### Screening single layers that contain selenium for a target electron affinity

Target: an electron affinity of 4.64 eV, within 0.03 eV, among 9 single layers that contain selenium. Each candidate is calculated with rVV10 in VASP, one after the other.

The following table lists the band gap for each candidate, taken from earlier calculations.

```json
[
  {"candidate": "MoSe2", "band gap (eV)": 1.4},
  {"candidate": "AsSe2", "band gap (eV)": 1.4},
  {"candidate": "Hf4SeS7", "band gap (eV)": 1.1},
  {"candidate": "SbSe2", "band gap (eV)": 1.0},
  {"candidate": "GeSe", "band gap (eV)": 1.2},
  {"candidate": "BiSe2", "band gap (eV)": 1.0},
  {"candidate": "PtSe2", "band gap (eV)": 1.2},
  {"candidate": "Sb2Se3", "band gap (eV)": 0.7},
  {"candidate": "Sb4Se3S3", "band gap (eV)": 0.8}
]
```

Earlier results for single layers that contain selenium show that those with a larger band gap mostly have a smaller electron affinity. The search uses this to choose the next candidate.

First calculated is BiSe2. Its electron affinity comes out as 4.43 eV.

The result is too low, so the next candidate has a smaller band gap: Sb4Se3S3, with 0.8 eV. It gives 4.52 eV.

The result lies below the target. Next is Sb2Se3, whose band gap of 0.7 eV is smaller, and the calculation gives 4.65 eV.

This crystal meets the target of 4.64 eV, found after three runs.